### Searching sheets that contain indium for a wanted ionisation energy

Here we have 11 sheets that contain indium, and we want the one whose ionisation energy is 6.20 eV, give or take 0.10 eV. The ionisation energy of each candidate gets calculated with HSE06 in VASP, one after the other. Before any of these calculations, the crystal structures had been relaxed with PBE+D3(BJ), which is another method.

Here is the band gap for every candidate, taken from earlier calculations:

```
candidate,form,band gap (eV)
InCuTe2,3 layers,1.08
GaInSeS,2 layers,2.04
Ga5InTe6,2 layers,1.82
InAgCl4,2 layers,3.38
InClO,single layer,4.14
InTe,"turned 180°, Te over a hollow",1.50
GaInTe2,2 layers,1.44
InSe,"parallel, Se over Se",1.96
InS,3 layers,2.07
InBiTeSe2,single layer,0.96
InAgI4,2 layers,1.46
```

So for sheets that contain indium, earlier results say the band gap and the ionisation energy mostly rise together. A larger band gap tends to mean a higher ionisation energy, and we pick on that basis.

The search opens with InS, with an ionisation energy of 6.46 eV. That is too high, so a crystal with a smaller band gap comes next: Ga5InTe6, with a band gap of 1.82 eV. It gives 5.27 eV. A straight line through the last two results puts the target at a band gap of about 2.02 eV. Of the candidates left, GaInSeS is nearest, at 2.04 eV, and gives 6.34 eV. From a straight line through the last two results, we'd want a band gap around 2.01 eV. That points to InSe (1.96 eV), with a result of 6.18 eV. That matches 6.20 eV, so the search ends here after four runs.